Target: a band gap of 4.6 eV, within 0.1 eV. Candidates: 13 crystals that contain magnesium. Each is calculated in turn with PBEsol, using GPAW.

The formation energy of each candidate is known from earlier calculations and listed below.

| candidate | structure | formation energy (eV/atom) |
|---|---|---|
| Mg4IBr7 | Cm | -1.55 |
| Mg2AgPt | P4/mmm | -0.53 |
| MgZnF4 | I4_1md | -2.90 |
| MgTi4ZnS8 | F-43m | -1.34 |
| Mg2Zn2Se3S | Pm | -0.98 |
| MgGa5 | P-6m2 | -0.01 |
| MgCd2TeSe2 | P3m1 | -0.65 |
| BaMgAsF | P4/nmm | -2.06 |
| MgScGa | half-Heusler | -0.28 |
| MgPbSb4O12 | P-31m | -1.63 |
| MgZnCdCuO4 | Pm | -1.32 |
| Ca2MgBi2H4O10 | P-1 | -1.61 |
| Mg4SiGe2SnN8 | P1 | -0.75 |

In earlier results for crystals that contain magnesium, formation energies and band gaps mostly move in opposite directions. A higher formation energy thus suggests a smaller band gap.

1. Starting with MgGa5, the calculation gives 0.0 eV.
2. Too low, so next a crystal with a lower formation energy: MgZnF4, at -2.90 eV/atom. It gives 4.6 eV.

With this result the target 4.6 eV is met, and this crystal is the answer.